# Search among films that contain tin for a target electron affinity

Using VASP and optB86b-vdW, the electron affinity is calculated for candidates from a set of 8 films that contain tin, one at a time, until a value within 0.1 eV of 4.2 eV is found. The geometries are those obtained from an earlier relaxation with PBE. The candidates and their band gap, as obtained in earlier calculations:

```
candidate       crystal structure              film  band gap (eV)
SnS(010)                     Pnma             4.0 Å           1.21
Ge3Sn(11-20)                  R3m   8.5 Å, H-capped           0.60
CdSnTe2(11-20)               R-3m             8.9 Å           0.35
SnPb2S3(010)               P2_1/m             8.4 Å           1.34
Sn2PbS3(10-10)              P-3m1            14.5 Å           0.75
SiGe2Sn(11-20)                R3m   8.4 Å, H-capped           0.91
SiGeSn2(110)                 Imm2  12.4 Å, H-capped           0.55
SnO2(001)                  rutile             9.7 Å           0.45
```

The choice is guided by earlier results for films that contain tin: in these, the electron affinity is mostly smaller where the band gap is larger.

The first candidate is SnS(010). Its electron affinity is 4.0 eV. To raise the result, SiGe2Sn(11-20) is chosen, whose band gap is smaller (0.91 eV). Its value is 3.8 eV. SiGe2Sn(11-20) moves the result in the wrong direction. The rule based on band gap does not hold in this case, and the search is continued. To raise the result, Sn2PbS3(10-10) is chosen, whose band gap is smaller (0.75 eV). Its value is 4.2 eV. The search is complete: the crystal sought has been identified after three runs.